## Search over volume per atom for a target pressure in Nb (fcc)

This section describes a search for the volume per atom that brings the pressure of Nb (fcc) to -6.4 GPa, within a tolerance of 1.0 GPa. All runs used revPBE in VASP. The setting can take only the values 17.511, 18.272, 18.922, 19.795 and 20.556 Å³, and no other values were available for the calculations.

We started at 20.556 Å³, which gives -10.9 GPa. Our value is too low. We know that a smaller volume means a higher pressure, so the next setting to try is 19.795 Å³, and it yields -6.2 GPa. This is within the tolerance of the target, and the search ends here. An interpolation between the runs places the exact target of -6.4 GPa at about 19.827 Å³.